This entry determines, by calculations with PBE+D3(BJ) in VASP 6.6.1, the biaxial strain in the (0001) plane that brings the minimum direct gap of ZrHf2S6 (R-3) to 1.431 eV within 0.006 eV. Runs can be performed only at -1, 0, +1 and +2 %.

A first run at 0 % gives 1.474 eV.

The result lies above the target. To learn which way to go, a second calculation is made at -1 %, giving 1.427 eV.

This falls within the tolerance of the target, so the search ends.

The runs, interpolated, put exactly 1.431 eV at a setting of about -0.91 %.